Which share of Ni replaced by Cu brings the lattice parameter a of FeNi (Fmmm) to 4.9227 Å, within 0.0030 Å? PBEsol calculations in the unnamed code are made at several settings to find out. The available settings are limited to 0, 6.25, 12.5 and 25 %.

The first run, at 25 %, gives 4.9691 Å. The starting setting lay at the limit of the range, and its value exceeded the target. All remaining candidates lay on one side of it. 12.5 % was tried next and gave 4.9355 Å.

A linear estimate from the last two results puts the target near 7.7 %. The closest setting is 6.25 %, which gives 4.9242 Å. This lies within the tolerance of the target, so the search ends.